**Finding the biaxial strain in the (111) plane that gives La3BePS4 (P-43m) a chosen density**

At which biaxial strain in the (111) plane does the density of La3BePS4 (P-43m) come to 4.267 g/cm³, within 0.006 g/cm³? We answer this with PET-OMAD-S calculations in UPET. We can run the calculation at 0, +1.2, +2.4 and +3.6 %, and at no other setting.

The search begins at 0 %. This gives 4.343 g/cm³. The value so far is too high. We know that stretching a crystal usually lowers its density. The next setting is therefore +2.4 %. It gives 4.265 g/cm³. The target of 4.267 g/cm³ is met within the tolerance. The search stops here.